Target: a band gap of 1.360 eV for Cs2O (R-3m), within 0.006 eV. To get there, the thickness of a film with (11-20) faces is changed and each run is calculated in VASP 6.6.1 with HSE06. The crystal structures were relaxed beforehand with PBE. Calculations are limited to 4.3, 6.4, 8.5 and 10.7 Å.

The first setting tried is 4.3 Å, which gives 1.482 eV.
Too high on the first run, which already used an extreme setting. The remaining choices all lie on one side. Trying 8.5 Å: 1.374 eV.
Not yet at the target, though the trend is right. At 10.7 Å the result is 1.358 eV.
This meets the target of 1.360 eV. Search ends.